Out of 10 crystals that contain germanium, which one comes to a bulk modulus of 81 GPa, within 4 GPa? We check the candidates one after another with PET-MAD-S 1.6 in UPET 0.3.1. From previous calculations, the candidates have these values of volume per atom:

```
candidate,structure,volume per atom (Å³)
TiGe,P6_3/mmc,21.758
SiGe3Sn2,Cm,26.290
Ag2HgGeS4,I-4,23.263
Ge2SnS3,P-3m1,21.481
KAgGeS3,P2_1,25.461
ZrTi2NbSi6Ge2,C222,15.198
Ge5SnTe6,Pm,28.879
GePbB12,P4/mmm,10.215
GeSn6Pb9,R3m,38.017
Si14GePb,P-42m,21.336
```

Past results for crystals that contain germanium point the way, since a larger volume per atom in these crystals has mostly come with a lower bulk modulus.

The first candidate is ZrTi2NbSi6Ge2, with a bulk modulus of 126 GPa. The result is above the target, so we turn to a crystal with a larger volume per atom, namely Ag2HgGeS4 (23.263 Å³), which gives 55 GPa. On a straight line through the last two results, the target falls at a volume per atom of about 20.310 Å³. So we try Si14GePb, the closest one left at 21.336 Å³, and get 80 GPa. That matches the target of 81 GPa, so this crystal is the one the search was after.